## Tuning the elastic constant C11 of ZnSe (zinc blende) by means of the pressure

For ZnSe (zinc blende), we look for the pressure giving an elastic constant C11 of 91.72 GPa, accepting results within 0.40 GPa. The calculations use PBEsol in Quantum ESPRESSO. Calculations can be carried out only at 0, 0.5, 1 and 2 GPa, so any answer is restricted to these settings.

We start at 0 GPa, which gives 89.66 GPa.

With the first run at the limit of the range giving too low a value, the remaining settings all lie on one side of it. Of these, 1 GPa is taken next. The result is 93.88 GPa.

A linear estimate from the last two results puts the target at roughly 0.49 GPa, so the next run is at 0.5 GPa. It gives 91.75 GPa.

This lies within the tolerance, so the search ends.

A complete list of the runs, in chronological order, is given below.

| pressure (GPa) | C11 (GPa) |
|---|---|
| 0 | 89.66 |
| 1 | 93.88 |
| 0.5 | 91.75 |